Which of 14 sheets that contain tellurium has an effective electron mass of 0.327 mₑ, within 0.010 mₑ? The effective electron mass is calculated for one candidate at a time with PBE+D3(BJ) in the unnamed plane-wave code.

The band gap of each candidate is known from earlier calculations. The table lists it.

```
candidate            form  band gap (eV)
ZrGeTe4          2 layers          0.447
In4TeSe2S    single layer          1.294
As2Te3           3 layers          0.530
Ga2TeSe      single layer          1.251
ScSbTe3      single layer          0.426
In2TeSe          3 layers          0.508
BiSbTe3          2 layers          0.464
CdMoTeO6     single layer          3.299
GaTeCl           2 layers          2.216
InTe             2 layers          0.968
GaInTe2          2 layers          0.811
Ga3TlGe4Te4  single layer          0.424
Bi3SbTe5Se   single layer          0.907
Sb2Te3           2 layers          0.410
```

In sheets that contain tellurium, band gap and effective electron mass mostly rise together, according to earlier results. So a larger band gap points to a larger effective electron mass. This guides the choice. The search starts with Bi3SbTe5Se, whose effective electron mass is 0.103 mₑ. That is too low. The next candidate has a larger band gap. It is In4TeSe2S, at 1.294 eV, and it gives 0.197 mₑ. This is below the target. A candidate with a larger band gap is needed, and GaTeCl (2.216 eV) is chosen. It gives 0.323 mₑ. This is the crystal that was sought. The search ends.